## Search for a wanted transverse speed of sound among crystals that contain gallium

This memo describes a search among 16 crystals that contain gallium for a crystal whose transverse speed of sound is 4.2 km/s, within 0.1 km/s. Each candidate is calculated in turn with PET-MAD-S 1.6 in UPET 0.3.1. For each candidate, the volume per atom has been calculated before. These values are collected in the table below.

| candidate | volume per atom (Å³) |
|---|---|
| GaInAsN (R3m) | 19.0 |
| Ga4In4As3P5 (P1) | 23.8 |
| AlGa2N3 (I-4m2) | 11.1 |
| AlGaIn4Sb6 (Cm) | 33.0 |
| AlGa3In4N8 (P-4) | 13.2 |
| Ga2InAsN2 (Imm2) | 16.0 |
| GaBP2 (P3m1) | 15.7 |
| AlGaSbAs (Cm) | 25.9 |
| Al5GaN6 (Amm2) | 10.0 |
| GaN (zinc blende) | 11.4 |
| AlGa3SbP3 (Pmm2) | 22.3 |
| AlGa4In2AuSb8 (Cm) | 30.5 |
| AlGa3Sb4 (P-4m2) | 29.1 |
| Ga5SbAs6 (P31m) | 24.7 |
| AlGa5As2P4 (P3m1) | 21.3 |
| Ga3P2N (P3m1) | 17.2 |

Since earlier results for crystals that contain gallium mostly pair a larger volume per atom with a lower transverse speed of sound, the volume per atom of each candidate serves as a guide to its transverse speed of sound.

1. First, Ga4In4As3P5 is calculated, giving 2.7 km/s.
2. This is too low, so the next candidate has a smaller volume per atom: AlGa3In4N8, whose volume per atom is 13.2 Å³. It gives 3.5 km/s.
3. The result is below the target. We therefore move to a crystal with a smaller volume per atom, namely Al5GaN6 (10.0 Å³), which gives 5.5 km/s.
4. From the last two results, a straight line reaches the target at a volume per atom of roughly 12.1 Å³. The remaining candidate closest to this is GaN, at 11.4 Å³, and it gives 4.2 km/s.

This is the crystal the search was looking for.